I want to know at which biaxial strain in the (001) plane the density of CdS (zinc blende) reaches 4.848 g/cm³, within 0.006 g/cm³. I answer this with PBEsol calculations in VASP. The available runs cover -1.2, 0, +1.2 and +2.4 % and nothing in between.

I start at 0 % and get 4.836 g/cm³.

With the value too low, I used what is known from physics: stretching a crystal usually lowers its density. That pointed me to −1.2 %, and the run gave 4.868 g/cm³.

No available setting hits the target of 4.848 g/cm³ within the tolerance. It lies between the results of −1.2 % and 0 %, which are next to each other. Of these two, 0 % comes closest, giving 4.836 g/cm³. By a straight line between them, the target would be reached at about −0.4 %.